**Matching a wanted electron affinity among films that contain nitrogen**

Goal: find which of 8 films that contain nitrogen has an electron affinity of 2.099 eV, within 0.090 eV. Candidates are calculated one at a time with HSE06@PBE in GPAW. Relaxation of the structures was done earlier, with PBE.

Earlier calculations give the following band gap for the candidates:

| candidate | crystal structure | film | band gap (eV) |
|---|---|---|---|
| CaCN2(11-20) | R-3m | 9.3 Å | 3.834 |
| BN(11-20) | wurtzite | 12.8 Å | 5.454 |
| LiZnN(110) | – | 10 Å, Li at the surface | 1.487 |
| ZnSiN2(11-20) | P3m1 | 6.2 Å | 2.642 |
| B2PN(11-20) | P3m1 | 5.8 Å | 1.605 |
| AlIn2N3(100) | Cmc2_1 | 10.3 Å | 1.789 |
| AlGa2N3(010) | Imm2 | 14.3 Å | 3.252 |
| YN(001) | rock salt | 4.9 Å | 1.809 |

In earlier results for films that contain nitrogen, the electron affinity is mostly smaller where the band gap is larger. This is used to pick candidates.

1. LiZnN(110) comes first and gives 3.168 eV.
2. The result is above the target, so the next candidate has a larger band gap. ZnSiN2(11-20), at 2.642 eV, gives 3.756 eV.
3. ZnSiN2(11-20) breaks the rule of thumb, moving the result away from the target. So band gap is not all that counts, and the search goes on. Since the value is too high, we pick BN(11-20), whose band gap is larger at 5.454 eV. The result is 2.097 eV.

That matches the target of 2.099 eV, so this crystal is the one sought. The search ends after three runs.